**Search over strain along [010] under uniaxial stress for a target minimum direct gap in AlGa3O6 (Cm)**

At which strain along [010] under uniaxial stress does the minimum direct gap of AlGa3O6 (Cm) come to 4.28 eV, within 0.01 eV? The question was answered with HSE06@PBE calculations carried out in GPAW. The geometries were taken from an earlier relaxation with PBE. Runs are available at -3.6, -2.4, -1.2 and 0 % and at no other settings, which means the setting in question can only be one of these.

The initial run is made at -2.4 % and gives 4.41 eV. This is too high, and since one run alone does not show which way to go, a second run is made at -3.6 %, giving 4.47 eV. From a straight line through the last two runs, the target should be reached at about +0.2 %. The next run is therefore made at 0 %, the nearest setting available, and gives 4.28 eV. This lies within the tolerance, so the search ends here after three runs.

The table below lists every run described above, in the order in which it was carried out.

| strain (%) | minimum direct gap (eV) |
|---|---|
| -2.4 | 4.41 |
| -3.6 | 4.47 |
| 0 | 4.28 |